In this exercise, the biaxial strain in the (001) plane is varied until the density of KLaTi2O6 (P4/mmm) lies within 0.010 g/cm³ of 5.161 g/cm³. The density is calculated with PET-OMat-S in UPET. Keep in mind that calculations are possible at -2.4, -1.6, -0.8 and 0 % only.

The search begins at -0.8 %, which gives 5.080 g/cm³.

So far the result is too low, and it is known that stretching a crystal usually lowers its density. The search therefore continues with -1.6 % and obtains 5.130 g/cm³.

From a linear estimate based on the last two runs, the target lies near -2.10 %. The closest setting we can use is -2.4 %, giving 5.178 g/cm³.

Since 5.161 g/cm³ lies between the results for the adjacent settings -2.4 % and -1.6 %, and neither is within the tolerance, no available setting fits. The best we can report is -2.4 %, giving 5.178 g/cm³. Linear interpolation between the two suggests about -2.12 %.